**Biaxial strain in the (0001) plane as a control on the volume per atom of CuAu3Sn4 (P-3m1)**

We ask at which biaxial strain in the (0001) plane the volume per atom of CuAu3Sn4 (P-3m1) reaches 22.9 Å³, within 0.1 Å³, and answer this with calculations using PBE in GPAW 26.7.0. Runs are available at -2, -1, 0, +1 and +2 % and at no other settings.

The search starts at 0 %, where the result is 22.6 Å³. The search now has a value that is too low. Because stretching a crystal usually gives it more volume, it turns to +2 %, and this run produces 23.3 Å³. From the last two runs, a linear estimate gives about +0.9 %. The nearest setting we can use is +1 %, which yields 22.9 Å³. The value now falls within the tolerance, which ends the search after three runs.